This brief records a search for the biaxial strain in the (001) plane that brings the band gap of ZnO (rock salt) to 1.584 eV, to within 0.020 eV, using GLLB-SC as implemented in GPAW 26.7.0. Prior to these calculations, all structures were relaxed using PBE. The admissible settings are limited to 0, +1.5, +3 and +4.5 %.

The run at 0 % returns 2.014 eV.
An extreme setting was used for the first run, and the resulting value exceeded the target. The remaining settings all lie on one side of it. Of these, +1.5 % came next and gave 1.823 eV.
A straight line through the last two runs reaches the target at about +3.4 %. The nearest available setting, +3 %, gives 1.684 eV.
On a linear estimate from the last two runs, about +4.1 % is required. The run at +4.5 %, closest to this, gives 1.582 eV.
The target is thereby reached within the tolerance, which ends the search after a total of four runs.